### Exercise: finding a wanted elastic constant C11 among crystals of space group P4/mmm that contain oxygen

Problem: which of 14 crystals of space group P4/mmm that contain oxygen has an elastic constant C11 of 290.52 GPa, within 4.00 GPa? We calculate the elastic constant C11 one candidate at a time, with PBE in VASP.

Earlier calculations give the formation energy of each candidate. The table below lists these values.

<table>
<tr><th>candidate</th><th>formation energy (eV/atom)</th></tr>
<tr><td>BaCaHf2O6</td><td>-3.317</td></tr>
<tr><td>Ca2ZrPbO6</td><td>-2.309</td></tr>
<tr><td>Sr2HfPbO6</td><td>-2.482</td></tr>
<tr><td>Ba2ZrTaO6</td><td>-3.070</td></tr>
<tr><td>SrTiAl2O6</td><td>-2.612</td></tr>
<tr><td>TiSnPb2O6</td><td>-1.820</td></tr>
<tr><td>Ba2TaInO6</td><td>-2.605</td></tr>
<tr><td>AgAuO</td><td>0.214</td></tr>
<tr><td>KHf2BiO6</td><td>-2.638</td></tr>
<tr><td>BaZr2PbO6</td><td>-2.878</td></tr>
<tr><td>CaCuO2</td><td>-1.787</td></tr>
<tr><td>GaPb2SbO6</td><td>-1.343</td></tr>
<tr><td>KLaSn2O6</td><td>-2.112</td></tr>
<tr><td>Ca2NbAlO6</td><td>-2.944</td></tr>
</table>

Earlier results give us a guide for crystals of space group P4/mmm that contain oxygen. In them, the formation energy and the elastic constant C11 mostly move in opposite directions. So a higher formation energy points to a lower elastic constant C11.

Step 1: calculate Ca2NbAlO6. The result is 353.22 GPa. The last result lies above the target. We pick KLaSn2O6, since its formation energy of -2.112 eV/atom is higher. Its result is 262.28 GPa. A linear estimate from the last two results suggests a formation energy of about -2.370 eV/atom. Among those left, Ca2ZrPbO6 is nearest, at -2.309 eV/atom. Its result is 221.33 GPa. With Ca2ZrPbO6, the search took a step backwards. The formation energy is evidently not the only influence. We keep searching. We are below the target. We therefore move to a lower formation energy. The candidate BaZr2PbO6 has -2.878 eV/atom and gives 289.00 GPa. That is close enough to 290.52 GPa. This crystal is our answer.